Among 14 films that contain hydrogen, we search for an ionisation energy of 4.44 eV, with a tolerance of 0.10 eV. The ionisation energy is calculated for one candidate after another, with PBEsol in GPAW.

The following table gives the band gap of every candidate, taken from earlier calculations.

| candidate | crystal structure | film | band gap (eV) |
|---|---|---|---|
| KHS(110) | Pmc2_1 | 4.1 Å | 3.0 |
| NaHS(100) | P2_1/m | 11.3 Å | 3.0 |
| Na4H3F(110) | P4/mmm | 4.7 Å | 3.3 |
| RbH(110) | rock salt | 12.6 Å | 2.3 |
| NaHO(010) | P2_1/m | 10.1 Å | 2.7 |
| SiGe3H(010) | – | 13 Å, H-capped, H at the surface | 0.3 |
| YHSe(11-20) | P-6m2 | 9.5 Å | 1.6 |
| MgZnHF3(110) | Cmcm | 4.5 Å | 5.9 |
| PbHCl(11-20) | P6_3/mmc | 7.8 Å | 0.8 |
| LiTeH(110) | Pmc2_1 | 7.4 Å | 2.7 |
| Cs3H3Cl2F4(100) | – | 9 Å, Cl at the surface | 4.9 |
| Cs2HF(11-20) | R-3m | 6.5 Å | 2.4 |
| Rb2CaH3Cl(001) | – | 15 Å, Cl at the surface | 3.4 |
| H4BrN(110) | P-43m | 8.4 Å | 3.8 |

I used a trend from earlier results for films that contain hydrogen. In these, a larger band gap mostly comes with a higher ionisation energy.

The search begins with SiGe3H(010). Its ionisation energy is 4.27 eV.

The result is below the target. The next candidate should have a larger band gap. We choose PbHCl(11-20), at 0.8 eV. It gives 4.41 eV.

This result is within the tolerance, so the search is over. This is the crystal we wanted.